Calculations with PET-MAD-S 1.6 (UPET) were run on one candidate after the other to find which of 10 crystals that contain silicon has a longitudinal speed of sound of 7.50 km/s, with a tolerance of 0.10 km/s.

Already available for all candidates is the mean atomic mass, as listed here.

```json
[
  {"candidate": "PdPtSiGe", "structure": "Pmc2_1", "mean atomic mass (u)": 101},
  {"candidate": "Hf3Si3N8", "structure": "R-3m", "mean atomic mass (u)": 52},
  {"candidate": "ZrTi3Si4", "structure": "Cc", "mean atomic mass (u)": 43},
  {"candidate": "TiW2MoSi5", "structure": "Cm", "mean atomic mass (u)": 72},
  {"candidate": "ZnSiN2", "structure": "R3m", "mean atomic mass (u)": 30},
  {"candidate": "W10Si5Ge", "structure": "Fmm2", "mean atomic mass (u)": 128},
  {"candidate": "Si2Ge3Sn", "structure": "C222_1", "mean atomic mass (u)": 65},
  {"candidate": "Si21Ge2Sn", "structure": "Cmm2", "mean atomic mass (u)": 36},
  {"candidate": "Ru2SiGe", "structure": "R-3m", "mean atomic mass (u)": 76},
  {"candidate": "MgZn3Si4N8", "structure": "P1", "mean atomic mass (u)": 28}
]
```

The choice of candidates was guided by earlier results for crystals that contain silicon, in which those with a higher mean atomic mass mostly show a lower longitudinal speed of sound.

The search opens with W10Si5Ge, whose longitudinal speed of sound comes out at 5.32 km/s.

Since the value falls short, a candidate with a lower mean atomic mass comes next. That is Ru2SiGe (76 u), which gives 6.21 km/s.

Below target. Next is Hf3Si3N8, chosen for its lower mean atomic mass (52 u), with the result 7.59 km/s.

This matches 7.50 km/s within the tolerance, and the search ends with this crystal.